Setting the thickness of a film with (11-20) faces for a given mean nearest-neighbour distance of BN (wurtzite)

The question is at which thickness of a film with (11-20) faces the mean nearest-neighbour distance of BN (wurtzite) reaches 1.495 Å, within 0.003 Å. It is answered by PBEsol calculations in VASP. Runs can be performed at the following settings only: 5.1, 7.6, 10.2 and 12.7 Å.

First, 12.7 Å is tried. This gives 1.521 Å. Too high a value was returned by the first run, made at an extreme setting. This left settings on a single side, of which 10.2 Å was taken next. It gave 1.511 Å. The value moved toward the target without reaching it. Going further, to 5.1 Å, gives 1.463 Å. As the target is bracketed by 5.1 Å and 10.2 Å, the run at 7.6 Å is made next. It gives 1.495 Å. This result is accepted, as it falls within the tolerance of the target. The search required four runs.